**Screening of crystals that contain magnesium for band gap**

This memo describes a search among 11 crystals that contain magnesium for one with a band gap of 1.857 eV, within 0.080 eV. Candidates are calculated one by one with PBEsol+U in Quantum ESPRESSO. All crystal structures had been relaxed with PBE before the present calculations were made.

The mean atomic masses of the candidates are known beforehand and are tabulated below.

| candidate | structure | mean atomic mass (u) |
|---|---|---|
| MgZnTe2 | P3m1 | 86.22 |
| MgZnO2 | P3m1 | 30.42 |
| Mg2Zn3O5 | R3m | 32.47 |
| Mg3ZnO4 | Pm-3m | 25.29 |
| MgMnSO | Cm | 31.83 |
| MgZnGe2O6 | R3 | 33.09 |
| MgZnSe2 | P3m1 | 61.91 |
| Mg2HfTiO6 | Fm-3m | 37.10 |
| MgZnO2 | Pmc2_1 | 30.42 |
| Mg2Zn2CdO5 | R3m | 37.18 |
| MgZnSi2O6 | R3 | 24.18 |

Previous results for crystals that contain magnesium suggest that a higher mean atomic mass is mostly accompanied by a smaller band gap. The next candidate is chosen on this basis. A first calculation, for MgMnSO, gives 0.518 eV. To raise the result, the next crystal has a lower mean atomic mass: MgZnSi2O6, at 24.18 u. Its calculation gives 4.368 eV. The result lies above the target, so MgZnO2 (P3m1) is taken next because of its higher mean atomic mass of 30.42 u. It gives 1.820 eV. The crystal sought has thus been found after three runs.